## Adjusting the biaxial strain in the (0001) plane to obtain the required density in AlGaInN3 (P3m1)

The question addressed here is which biaxial strain in the (0001) plane gives AlGaInN3 (P3m1) a density of 5.449 g/cm³, to within 0.010 g/cm³. Runs are carried out with PBE in GPAW. The set of permitted settings is limited to -1.5, -0.75, 0, +0.75 and +1.5 %, and any run must use one of these.

A first calculation at -0.75 % returns 5.513 g/cm³. It is known that stretching a crystal usually lowers its density. With the present value too high, the search therefore moves to +0.75 %, which returns 5.396 g/cm³. Fitting a straight line to the last two results puts the target at roughly +0.07 %. The closest setting that can be used is 0 %, and it gives 5.453 g/cm³. That lies within tolerance of the target of 5.449 g/cm³, and the search stops after three runs.

A summary of the runs, in the order in which they were undertaken, is given in the following table.

| strain (%) | density (g/cm³) |
|---|---|
| -0.75 | 5.513 |
| 0.75 | 5.396 |
| 0 | 5.453 |